### BaTiO3 (R3m): determination of the pressure that yields a target basal-plane lattice thermal conductivity at 300 K

It is to be determined at which pressure the basal-plane lattice thermal conductivity at 300 K of BaTiO3 (R3m) reaches 6.90 W/(m K), within 0.04 W/(m K). This is answered by calculations with PET-OMAD-S in UPET. Calculations can be performed only at 0, 2.5, 5 and 7.5 GPa.

At 0 GPa, a value of 7.02 W/(m K) is obtained in the first run. With the first run made at a limit of the range and its value too high, settings on only one side are left for consideration. 2.5 GPa is selected next. The result is 6.83 W/(m K). Neither 0 GPa nor 2.5 GPa gives a result within the tolerance, although the target of 6.90 W/(m K) lies between their results and no setting exists between them. The nearest result is 6.83 W/(m K), obtained for 2.5 GPa. By straight-line interpolation, the target would be reached at about 1.6 GPa.